Our goal here: a bulk modulus of 161.49 GPa for InAlN2 (P3m1), within 2.00 GPa, by choosing the right biaxial strain in the (10-10) plane. All runs are done with PBEsol in Quantum ESPRESSO 7.5. Calculations are limited to this set: -3.6, -2.4, -1.2 and 0 %.

The first run, at -1.2 %, gives 172.29 GPa.

Too high so far. To see which way the value moves, we try -3.6 % and get 192.69 GPa.

From the last two runs, a linear estimate puts the target at roughly +0.1 %. We run at 0 %, as close as we can get, and obtain 161.74 GPa.

That falls within the tolerance, so the search is finished.